**Which of the crystals of space group P4/mmm has the wanted bulk modulus**

Which of 9 crystals of space group P4/mmm has a bulk modulus of 49 GPa, within 6 GPa? The bulk modulus is calculated with PET-OMAD-S in UPET 0.3.1, one candidate at a time.

The table below lists the mean nearest-neighbour distance of each candidate, taken from earlier calculations.

| candidate | mean nearest-neighbour distance (Å) |
|---|---|
| Sc2GaAg | 2.904 |
| TaAu | 2.851 |
| Ta3Al5 | 2.770 |
| CsSnBrCl2 | 3.005 |
| TaPd | 2.787 |
| MgZnAg6 | 2.828 |
| Cu6AsP | 2.538 |
| BaCaS2 | 3.025 |
| Al3NiCu2 | 2.516 |

Within crystals of space group P4/mmm, the bulk modulus has mostly been lower where the mean nearest-neighbour distance is larger, according to earlier results. This rule, limited to crystals of space group P4/mmm, steers the choice of candidates.

1. We begin with TaPd. Its bulk modulus comes out as 194 GPa.
2. That is too high, so the next candidate has a larger mean nearest-neighbour distance: BaCaS2, with 3.025 Å. It gives 51 GPa.

This is close enough to 49 GPa, so this crystal is the answer to the search.